**Finding the strain along [010] under uniaxial stress that gives FeNiB2 (Amm2) a target uniaxial stress**

Find the strain along [010] under uniaxial stress for which the uniaxial stress of FeNiB2 (Amm2) is −3.04 GPa, to within 0.60 GPa. The uniaxial stress comes from PET-OMat-S calculations in UPET 0.3.1. The available settings are -2.4, -1.2, +1.2 and +2.4 %. There are no runs at any other setting.

Starting point: −2.4 %, which gives −5.55 GPa.

Current value: too low. The physics says that more stretching needs more tensile stress, so the next setting is −1.2 %, and it yields −2.81 GPa.

That is within the tolerance, so the search stops here.